## The band gap of Ta2O5 (Pmmn) as a function of biaxial strain in the (001) plane

At which biaxial strain in the (001) plane does the band gap of Ta2O5 (Pmmn) reach 4.12 eV, within 0.01 eV? We answer this with HSE06@PBE calculations in GPAW. Structure relaxation was done separately, with PBE, before these runs. Only the settings -1.5, -1, -0.5 and 0 % are available for runs.

The search begins at 0 %, with a result of 4.04 eV. The first result, taken at an end of the range, was too low. This leaves only one direction open. Running with -0.5 % gives 4.12 eV. The value is close enough to the target, so the search ends after two runs.